Adjustment of pressure to obtain a prescribed mean nearest-neighbour distance for BaO2 (Pnma)

The pressure at which the mean nearest-neighbour distance of BaO2 (Pnma) equals 1.8165 Å within 0.0008 Å is sought. Calculations are carried out with PET-MAD-S 1.6 in UPET. The available settings are limited to 0, 1.5, 3 and 4.5 GPa, and no runs are possible at other values.

The first run is made at 1.5 GPa and gives 1.8105 Å. So far the result is too low. It is known that pressure usually brings the atoms closer together. The search is therefore moved to 0 GPa, and 1.8162 Å is obtained. With this result inside the tolerance, the search is complete after two runs.